Which of these 10 crystals that contain nitrogen has a band gap of 3.48 eV, within 0.10 eV? We'll check them one by one, using optB88-vdW in CP2K 2026.2. The geometries here were relaxed with PBEsol first. These calculations used them as they were.

What we know going in is the mean atomic mass of every candidate:

| candidate | structure | mean atomic mass (u) |
|---|---|---|
| CrMo3N4 | P-6m2 | 49.48 |
| Sc3In2N5 | Immm | 43.45 |
| GaInN2 | P3m1 | 53.14 |
| HfTi2CN2 | Imm2 | 52.37 |
| Si3Ge3N8 | P3 | 29.59 |
| YSc5N6 | P2/m | 33.14 |
| ZrTa5N6 | C2/m | 90.00 |
| Sc5AlN6 | P2/m | 27.98 |
| YScInN3 | P3m1 | 48.45 |
| Mg2SiGeN4 | Pc | 25.67 |

Earlier results on crystals that contain nitrogen tell us something. Mean atomic masses and band gaps mostly move in opposite directions there. A higher mean atomic mass points to a smaller band gap. That guides the search. We start with CrMo3N4. Its band gap comes out at 0.00 eV. That's below the target. We go for a lower mean atomic mass: Mg2SiGeN4, with 25.67 u. Result: 3.51 eV. That is within the tolerance of the target. So we have found it, after two runs.